One at a time, 12 crystals that contain carbon are examined with PBE in Quantum ESPRESSO 7.5 to find a crystal whose minimum direct gap comes to 0.880 eV, within 0.200 eV.

The following table gives the mean nearest-neighbour distance for every candidate, taken from earlier calculations.

| candidate | structure | mean nearest-neighbour distance (Å) |
|---|---|---|
| Rb4AuIrC4 | P-3m1 | 2.20 |
| Cs2PdC2 | P-3m1 | 2.26 |
| MgCO3 | Pnma | 1.46 |
| Si3CO8 | C2 | 1.53 |
| SrC2 | I4/mmm | 1.77 |
| BaC2 | I4/mmm | 1.84 |
| SrHfCO | R3m | 2.37 |
| Li2CO3 | P6_3/mcm | 1.59 |
| SiGeC14 | Imm2 | 1.60 |
| SiSnC2 | P3m1 | 1.99 |
| Zr3Si5C8 | P3m1 | 1.96 |
| CaMgC2O6 | R-3 | 1.49 |

In crystals that contain carbon, as earlier calculations show, a larger mean nearest-neighbour distance mostly coincides with a smaller minimum direct gap. The search takes this tendency as its guide. The search starts with BaC2, which gives 2.324 eV. Since the value is too high, the next candidate should have a larger mean nearest-neighbour distance. SiSnC2, with 1.99 Å, gives 1.876 eV. A linear estimate from the last two results gives a mean nearest-neighbour distance of about 2.32 Å. SrHfCO is nearest among those left. Its mean nearest-neighbour distance is 2.37 Å, and it gives 0.990 eV. This crystal fulfils the requirement, and no further candidates need to be examined.